Using VASP with r2SCAN, we look for the pressure at which the lattice parameter a of WSi2 (I4/mmm) comes to 3.2052 Å, to within 0.0010 Å. At settings other than 0, 1.5, 3, 4.5 and 6 GPa, no runs can be done.

At 4.5 GPa, the first run gives 3.1914 Å. Next is 3 GPa, chosen because pressure usually shortens the lattice parameters and the value so far is too low. It gives 3.1984 Å. Following a straight line through the last two runs leads to about 1.5 GPa. At 1.5 GPa, nearest to that, the result is 3.2055 Å. This falls within the tolerance, so the search for 3.2052 Å ends with three runs.